Which of the crystals that contain gallium has the wanted elastic constant C13

There are 12 crystals that contain gallium to choose from. We want one whose elastic constant C13 is 27.9 GPa, within 5.0 GPa, and we calculate one candidate at a time with PET-OMat-S in UPET. We start from values found in earlier calculations. The following table gives the volume per atom for each candidate.

\begin{tabular}{lrr}
\hline
candidate & structure & volume per atom (Å³) \\
\hline
Al4GaBN6 & P3m1 & 10.08 \\
ScAl2GaN4 & P4/mmm & 9.68 \\
Ga2Mo3 & P4/mbm & 15.38 \\
AlGaIn2Sb4 & P3m1 & 33.31 \\
GaTlFe2Co4 & R-3m & 12.77 \\
Ga2TeS & R-3m & 22.26 \\
BaGa4Ag3 & P4/mmm & 22.85 \\
Ti4GaBiC2 & P-6m2 & 15.01 \\
ScAlGa2N4 & R3m & 9.88 \\
AlGaBN3 & P3m1 & 9.48 \\
GaInTe3 & P6\_3/mmc & 33.22 \\
TiGa2Ag & P4/mmm & 16.35 \\
\hline
\end{tabular}

For crystals that contain gallium, earlier results suggest a pattern. Where the volume per atom is larger, the elastic constant C13 is mostly lower. We let this guide the search.

We begin with TiGa2Ag. Its elastic constant C13 comes out as 73.6 GPa.

The value is above the target. We therefore choose BaGa4Ag3, which has a larger volume per atom of 22.85 Å³, and obtain 35.4 GPa.

That is too high, so next we pick a crystal with a larger volume per atom: GaInTe3, at 33.22 Å³. It gives 24.6 GPa.

We are now within the tolerance, so this is the crystal the search was meant to find.